# Picking a crystal by its volume per atom among crystals of space group Cm that contain oxygen

So we have 11 crystals of space group Cm that contain oxygen to pick from. Target volume per atom: 24.7 Å³, tolerance 0.5 Å³. Calculations are PBE in VASP, one crystal at a time.

For each candidate we already know the mean atomic mass. Here it is:

```
candidate	mean atomic mass (u)
In6O	100.70
InCuO	64.79
Al3BiO3	48.27
RuWO4	58.15
Al15N15O	20.35
GdO	86.62
ZnBe2SO3	23.35
TaNb2O5	55.84
InSbO2	67.14
Sr4O3	56.93
HfO2	70.16
```

Earlier results on crystals of space group Cm that contain oxygen tell us something. Mean atomic masses and volumes per atom mostly rise together there. A higher mean atomic mass points to a larger volume per atom. That guides the search.

The first run is RuWO4, and it gives 11.2 Å³. Below target. Next is In6O, whose mean atomic mass is higher, at 100.70 u. We get 24.8 Å³. That matches 24.7 Å³. This is the one. It took two runs.